## Which biaxial strain in the (0001) plane gives the wanted mean nearest-neighbour distance for RbNiCl3 (P6_3/mmc)

I looked for the biaxial strain in the (0001) plane at which RbNiCl3 (P6_3/mmc) has a mean nearest-neighbour distance of 2.561 Å, within 0.002 Å. The runs used PBEsol in VASP. We can only run it at -3, -2, -1 and 0 %.

At 0 %, the result was 2.581 Å. So far the value is too high. Since stretching a crystal usually moves its atoms apart, the next setting should be -1 %. It gives 2.572 Å. A straight line through the two latest results hits the target near -2.2 %. The nearest setting is -2 %, and there the result was 2.564 Å. The last step moved toward the target without reaching it. A run further along, at -3 %, gave 2.555 Å. Neither -3 % nor -2 % is within the tolerance, though 2.561 Å lies between their results. They are neighbours, so nothing is left to try. The nearer one is -2 %, at 2.564 Å. A linear estimate gives about -2.3 %.